This search concerns SrCa2P2O8 (R-3m). We want its mean nearest-neighbour distance to come to 1.750 Å, within 0.001 Å, by choosing the strain along [0001] under uniaxial stress. Each setting is calculated with r2SCAN in VASP. Settings in between cannot be run. The allowed settings are 0, +1.2, +2.4 and +3.6 %.

A first run at 0 % gives 1.737 Å.

So far the result is too low. Since stretching a crystal usually moves its atoms apart, we move to +2.4 %. The result is 1.750 Å.

The result agrees with 1.750 Å within the tolerance. The search ends after two runs.